Calculations with MACE-MPA-0+D3(BJ) in MACE 0.3.16 are made for one candidate after another, to find which of 13 crystals that contain tungsten has a formation energy of -0.30 eV/atom within 0.02 eV/atom.

From earlier calculations, the candidates have the following values of mean nearest-neighbour distance.

```json
[
  {"candidate": "WMoSe2S2", "structure": "Cm", "mean nearest-neighbour distance (Å)": 2.446},
  {"candidate": "WTeSe", "structure": "P-6m2", "mean nearest-neighbour distance (Å)": 2.636},
  {"candidate": "WTeSe", "structure": "P6_3mc", "mean nearest-neighbour distance (Å)": 2.610},
  {"candidate": "WSeS", "structure": "C2/m", "mean nearest-neighbour distance (Å)": 2.447},
  {"candidate": "WMoS4", "structure": "P-6m2", "mean nearest-neighbour distance (Å)": 2.409},
  {"candidate": "WMoSe4", "structure": "P-6m2", "mean nearest-neighbour distance (Å)": 2.537},
  {"candidate": "WMoSe4", "structure": "Pmma", "mean nearest-neighbour distance (Å)": 2.532},
  {"candidate": "WMoTe4", "structure": "P-6m2", "mean nearest-neighbour distance (Å)": 2.723},
  {"candidate": "W2Mo2TeSe7", "structure": "Pm", "mean nearest-neighbour distance (Å)": 2.544},
  {"candidate": "W2SeS3", "structure": "P-3m1", "mean nearest-neighbour distance (Å)": 2.430},
  {"candidate": "NbReWS6", "structure": "Cm", "mean nearest-neighbour distance (Å)": 2.411},
  {"candidate": "WTeS", "structure": "P1", "mean nearest-neighbour distance (Å)": 2.515},
  {"candidate": "WSeS", "structure": "R3m", "mean nearest-neighbour distance (Å)": 2.452}
]
```

The choice is guided by earlier results for crystals that contain tungsten: in these, a larger mean nearest-neighbour distance mostly accompanies a higher formation energy.

The first candidate is WTeS, whose formation energy comes out as -0.45 eV/atom.

The result falls short of the target, so the search turns to a larger mean nearest-neighbour distance. With W2Mo2TeSe7, whose mean nearest-neighbour distance is 2.544 Å, the value is -0.59 eV/atom.

Contrary to expectation, the result for W2Mo2TeSe7 moved away from the target. This shows that the mean nearest-neighbour distance alone is not decisive. The search proceeds. As the value is below the target, WTeSe (P-6m2) is tried next, having a larger mean nearest-neighbour distance (2.636 Å). It yields -0.31 eV/atom.

This crystal is the one sought, and the search ends here.